# Pressure as a means to set the mean nearest-neighbour distance of Ta3Nb4N7 (C2/m)

For Ta3Nb4N7 (C2/m), the mean nearest-neighbour distance is to reach 2.159 Å, within 0.001 Å. The pressure needed for this is found with PBEsol calculations in VASP. Runs are available only at 0, 1.5, 3 and 6 GPa.

The first setting is 0 GPa. It gives 2.164 Å.

The result so far is too high. Since pressure usually brings the atoms closer together, the next setting is 3 GPa. It gives 2.159 Å. This is within the tolerance. The search ends here.